## The band gap of SiO2 (Cc) as a function of pressure

To determine the pressure that gives SiO2 (Cc) a band gap of 6.358 eV (within 0.002 eV), I performed calculations with PBE in GPAW 26.7.0. The atomic positions and cell shapes are those obtained by an earlier relaxation with r2SCAN. The available data are limited to the settings 0, 3, 6 and 9 GPa.

The first run, at 0 GPa, gives 6.478 eV. I began at one end of the range of settings, and the result there was too high. All remaining candidates lie on the opposite side, so the second run uses 3 GPa. It gives 6.376 eV. I continued in the same direction, to 9 GPa, since the previous step had not gone far enough. The result there is 6.359 eV. The result falls within the tolerance, and three runs were enough to reach it.